Selecting one of the crystals of three elements by its shear modulus

The shear modulus is to be calculated with SevenNet-0 in SevenNet 0.13.0, one crystal at a time, until one of 14 crystals of three elements is found with a value of 80.74 GPa, within 3.00 GPa. The volume per atom of each candidate is known from earlier calculations and is listed in the table below.

```json
[
  {"candidate": "Mg5Cd2O7", "structure": "C2/m", "volume per atom (Å³)": 10.9},
  {"candidate": "MnRuSn4", "structure": "I422", "volume per atom (Å³)": 20.4},
  {"candidate": "TaNbW2", "structure": "Pmmm", "volume per atom (Å³)": 17.1},
  {"candidate": "Fe2Co3Cu3", "structure": "P4mm", "volume per atom (Å³)": 11.4},
  {"candidate": "ZnCuO2", "structure": "F-43m", "volume per atom (Å³)": 12.0},
  {"candidate": "MgScB4", "structure": "Pmmm", "volume per atom (Å³)": 9.9},
  {"candidate": "Ca2PbCl6", "structure": "P-3m1", "volume per atom (Å³)": 26.9},
  {"candidate": "ZrHf5C2", "structure": "C2", "volume per atom (Å³)": 18.9},
  {"candidate": "Al4BAs5", "structure": "Imm2", "volume per atom (Å³)": 21.4},
  {"candidate": "ThPd2Ge2", "structure": "I4/mmm", "volume per atom (Å³)": 19.3},
  {"candidate": "Gd2TiN3", "structure": "Immm", "volume per atom (Å³)": 13.3},
  {"candidate": "Si2PbN4", "structure": "I-42d", "volume per atom (Å³)": 12.2},
  {"candidate": "BaPdS2", "structure": "Imma", "volume per atom (Å³)": 23.2},
  {"candidate": "Pb2ClF3", "structure": "R3m", "volume per atom (Å³)": 21.7}
]
```

A guide for the search comes from earlier results for crystals of three elements. Within this group, a larger volume per atom mostly goes with a lower shear modulus.

Candidate 1 is MnRuSn4, giving 13.56 GPa. Because the last result falls short of the target, Mg5Cd2O7 is taken next for its smaller volume per atom of 10.9 Å³. Its result is 65.74 GPa. The value is too low. We move to a smaller volume per atom and take MgScB4 (9.9 Å³), which gives 80.63 GPa. That is within the tolerance, so this is the crystal the search was meant to find.